## Screening crystals that contain gallium for a specified minimum direct gap

Which of 10 crystals that contain gallium has a minimum direct gap of 2.413 eV, within 0.050 eV? To find out, the minimum direct gap was calculated for one candidate after another with LDA (VWN) in FLEUR MaX-R8.1. The crystal structures had already been relaxed with PBE before these calculations were done.

The following table lists the known mean atomic mass of each candidate.

| candidate | structure | mean atomic mass (u) |
|---|---|---|
| GaBiO3 | R-3c | 65.3 |
| ScGaO3 | Pnma | 32.5 |
| Ga2O3 | P-3m1 | 37.5 |
| GaN | wurtzite | 41.9 |
| MgZnGa4O8 | F-43m | 35.5 |
| GaAlSb2 | P-4m2 | 85.1 |
| AlGa4P5 | R3m | 46.1 |
| Al3GaS6 | R3 | 34.3 |
| YAlGaN3 | P3m1 | 37.9 |
| GaAlP2 | R3m | 39.7 |

The choice of candidates was guided by earlier results for crystals that contain gallium, in which a higher mean atomic mass is mostly accompanied by a smaller minimum direct gap.

For the first candidate, ScGaO3, the minimum direct gap is 3.990 eV. The value is above the target, so the next candidate has a higher mean atomic mass. This is GaBiO3 (65.3 u), which gives 2.430 eV. This is within the tolerance, so this crystal is the one that was being looked for.